## SiO2 (P3_221): band gap against pressure

We look for the pressure at which SiO2 (P3_221) has a band gap of 7.17 eV. A deviation of up to 0.05 eV is accepted. Each run is an mBEEF calculation with VASP 6.6.1. Runs can be done at 0, 4, 8 and 12 GPa and nowhere else. Any answer has to come from one of these settings.

Starting point: 0 GPa. This gives 6.79 eV. The opening run used one end of the settings. Its value is below what we want. Only the settings on one side can help now. With 8 GPa, the result is 7.47 eV. A linear estimate from the last two points puts the target near 4.5 GPa. We run 4 GPa, the closest setting. It gives 7.19 eV. That is close enough to 7.17 eV. We stop after three runs.